The question addressed was which of 14 crystals of two elements attains a density of 13.7 g/cm³, within 0.3 g/cm³. The density was calculated successively for single candidates, using PBE with the unnamed plane-wave code.

For all candidates, the mean atomic mass was known beforehand. The values are given below.

| candidate | structure | mean atomic mass (u) |
|---|---|---|
| NaB6 | R-3m | 12.55 |
| WGe2 | Fm-3m | 109.70 |
| Ru3B2 | P-3m1 | 64.97 |
| GaS2 | P6/mmm | 44.61 |
| CdAu2 | cubic Laves | 168.78 |
| SbP | zinc blende | 76.37 |
| Ca3Se | Cu3Au type | 49.80 |
| SbAs | zinc blende | 98.34 |
| CoRu2 | P6_3/mmc | 87.02 |
| Mg3I2 | R-3c | 65.34 |
| OsSe4 | P6/mmm | 101.22 |
| ZnO | I4cm | 40.69 |
| Ga2S | antifluorite | 57.17 |
| SiO | P6_3/mmc | 22.04 |

Earlier results for crystals of two elements show that those with a higher mean atomic mass mostly have a higher density. This is used to guide the choice of candidates.

For ZnO, calculated first, the result was 4.9 g/cm³.

Since the last result was too low, a candidate with a higher mean atomic mass was taken. For WGe2 (109.70 u), 9.5 g/cm³ was obtained.

A result below the target was obtained, so CdAu2 was selected, having a higher mean atomic mass of 168.78 u. The calculation gave 13.8 g/cm³.

This crystal is therefore the one that was sought, and the search is ended.